Step by step: reaching a chosen volume per atom in K2SiF6 (Fm-3m) by changing the biaxial strain in the (111) plane

Our question is simple to state: what biaxial strain in the (111) plane brings the volume per atom of K2SiF6 (Fm-3m) to 13.08 Å³, to within 0.02 Å³? Calculations with LDA in CP2K will tell us. Runs are available at -1, -0.5, 0, +0.5 and +1 % and at no other settings.

Our starting point is 0 %, which gives 13.24 Å³. The result is too high, and stretching a crystal usually gives it more volume. Following that, we choose -0.5 % for the next run and obtain 13.16 Å³. The straight line through our last two points crosses the target near -1.00 %. Running at -1 %, the closest setting, gives 13.08 Å³. That is within the tolerance, and no further runs are needed.